We wish to determine the strain along [11-20] under uniaxial stress that brings the uniaxial stress of TaNb2N3 (P-6m2) to 5.3 GPa, to within 1.0 GPa. The calculations are made in VASP 6.6.1 with PBEsol. In the present case, a calculation can be run at -2, -1, +1 and +2 % only.

The first run, at +2 %, gives 10.1 GPa. Our result is too high, and we use what is known to decide the next step. As more stretching needs more tensile stress, the appropriate setting is -1 %. With it we obtain -5.5 GPa.

Assuming a straight line through the two most recent points, we expect the target at about +1.1 %. The run at +1 %, the nearest available setting, gives 5.1 GPa. This lies within the tolerance, and we stop the search at this point.